Which of 14 crystals of three elements has a band gap of 3.1 eV, give or take 0.2 eV? To answer this, we calculate the band gap of one candidate after another, using HSEsol in the unnamed code. Before these calculations, all structures were relaxed with a different method, r2SCAN. To guide the choice, the table below lists the mean atomic mass of each candidate, which is already known.

```
candidate  structure  mean atomic mass (u)
SrAgAs      P6_3/mmc                  90.1
AlInO3        I4/mcm                  38.0
In3Bi2P         P3m1                 132.2
CrMoP2         P-3m1                  52.5
ZnIn2O4       spinel                  51.3
Na3InSe2        Pmmm                  57.0
GeSnS4           I-4                  53.3
Na3InS2         Pmmm                  41.3
TiSiO4            C2                  23.3
GaRu3Ge2      P6/mmm                  86.4
AlGa2N3         C2/m                  34.7
TaCu3Se4       P-43m                  85.9
Ca3Ta2O8        R-3m                  46.9
Li2PdO2         Immm                  30.5
```

Since earlier results for crystals of three elements show that those with a higher mean atomic mass mostly have a smaller band gap, we let the mean atomic mass guide our choice.

1. As a first candidate we take AlGa2N3, which gives 2.2 eV.
2. Too low. A crystal with a lower mean atomic mass should bring us closer, so we try TiSiO4 with 23.3 u, which gives 5.4 eV.
3. A straight line through the last two results puts the target at a mean atomic mass of about 31.5 u. Nearest remaining: Li2PdO2 (30.5 u), which gives 3.1 eV.

This crystal is therefore the one we were looking for, and the search ends here.